## How the biaxial strain in the (0001) plane is chosen to give ZrHfNbN3 (P3m1) a wanted volume per atom

For ZrHfNbN3 (P3m1), a volume per atom of 11.794 Å³ is wanted, with a tolerance of 0.010 Å³. The biaxial strain in the (0001) plane is changed from run to run, and the volume per atom is calculated each time with PET-OMat-S in UPET. Calculations can be run only at the following settings: 0, +0.8, +1.6 and +2.4 %.

The first run is made at 0 %, and a value of 11.611 Å³ is obtained. So far the result is too low. It is known that stretching a crystal usually gives it more volume. Accordingly, +0.8 % is tried next, and 11.698 Å³ is obtained. A straight line through the last two runs reaches the target at about +1.68 %. The nearest setting available is +1.6 %, where 11.793 Å³ is obtained. The required accuracy has been reached, and the search is finished with three runs.